**Finding a crystal of the required elastic constant C33 among crystals of space group P4/m**

We are looking for a crystal with an elastic constant C33 of 136.2 GPa, give or take 9.0 GPa, among 9 crystals of space group P4/m. Each candidate is calculated in turn with SevenNet-0, using SevenNet.

For each candidate, the mean nearest-neighbour distance from previous calculations is listed below.

| candidate | mean nearest-neighbour distance (Å) |
|---|---|
| Sr2HfSnO6 | 2.19 |
| Sr2HfTiO6 | 2.13 |
| In5Ni4Cu | 2.71 |
| MnFeMo4B4 | 2.15 |
| La4InSi4Sn | 2.82 |
| HfSnPb2O6 | 2.21 |
| Al5Co4Ni | 2.47 |
| La4InGe4Sn | 2.90 |
| Al5Ni4Cu | 2.50 |

Among crystals of space group P4/m, a larger mean nearest-neighbour distance has mostly gone with a lower elastic constant C33 in earlier results. The search uses this as a guide.

A first run on MnFeMo4B4 returns an elastic constant C33 of 361.4 GPa.

Since that is too high, La4InSi4Sn is run next for its larger mean nearest-neighbour distance (2.82 Å). It gives 104.1 GPa.

A straight line through the last two results puts the target at a mean nearest-neighbour distance of about 2.74 Å. Of those left, In5Ni4Cu (2.71 Å) is nearest, and it gives 131.8 GPa.

This is the crystal we were looking for, so the search stops here.